Workflow record: density of Si3N4 (P31c) controlled by biaxial strain in the (0001) plane

Runs with PET-OMat-S in UPET were made to find the biaxial strain in the (0001) plane at which Si3N4 (P31c) had a density of 3.16 g/cm³, within 0.01 g/cm³. The workflow allowed runs at -1, -0.5, 0, +0.5 and +1 % and at no other settings.

A first calculation was made at +0.5 %. The result was 3.10 g/cm³. The current value was too low, and stretching a crystal usually lowers its density. Accordingly, 0 % was chosen as the next setting. Its run gave 3.12 g/cm³. A linear estimate from the last two runs put the target at about -1.00 %, so the next run was made at the nearest available setting, -1 %. It gave 3.17 g/cm³. With the result within the tolerance around the target of 3.16 g/cm³, the search was complete after three runs.